The question here is at which share of Cd replaced by Mg the effective hole mass of ZnCd4Se2S3 (Imm2) reaches 0.768 mₑ, within 0.030 mₑ. Calculations with PBEsol in VASP answer it. One thing to be aware of is that the setting cannot be varied freely. Runs are possible at 0, 37.5, 50, 87.5 and 100 % and at no other values.

I started at 50 %, which gives 0.697 mₑ. The value is too low, but a single run cannot show which way the setting should change. A second run at 37.5 % gives 0.650 mₑ. The direction was wrong, so the next setting lies on the other side: 87.5 %, with the result 0.767 mₑ. Since this is within the tolerance, the search is finished, with three runs in total.